We search 11 films that contain magnesium for a surface energy of 0.77 J/m², allowing 0.04 J/m². One candidate at a time is calculated with r2SCAN in the unnamed code.

Table: mean nearest-neighbour distance for each candidate, taken from earlier calculations.

| candidate | crystal structure | film | mean nearest-neighbour distance (Å) |
|---|---|---|---|
| MgCuO3(0001) | R-3 | 9.1 Å | 1.9003 |
| MgS2(11-20) | R-3m | 10.0 Å | 2.2333 |
| MgZn3O4(010) | Cm | 8.1 Å | 1.9164 |
| Mg2V2O7(110) | C2/m | 10.1 Å | 1.7649 |
| Mg2ZnO3(11-20) | P-3m1 | 7.5 Å | 2.0320 |
| MgAg2GeTe4(100) | I-42m | 15.8 Å | 2.6562 |
| MgHfIn2O6(11-20) | P-3m1 | 7.0 Å | 2.0320 |
| CaMgGe(110) | half-Heusler | 19.2 Å | 2.8689 |
| Mg3Sn(0001) | P6_3/mmc | 10.3 Å | 3.1007 |
| MgSiO3(11-20) | R-3 | 9.4 Å | 1.7738 |
| MgZn2Cd2Te5(11-20) | R3m | 8.9 Å | 2.6793 |

Guide for the search: in earlier results for films that contain magnesium, a larger mean nearest-neighbour distance mostly came with a lower surface energy.

First comes Mg2ZnO3(11-20), whose surface energy is 2.21 J/m². This is too high, so the next candidate has a larger mean nearest-neighbour distance: Mg3Sn(0001), at 3.1007 Å. It gives 0.52 J/m². A straight line through the last two points reaches the target at a mean nearest-neighbour distance near 2.9426 Å. Closest among the rest is CaMgGe(110), with 2.8689 Å, giving 0.79 J/m². The match is within the tolerance, so the search over crystals is complete.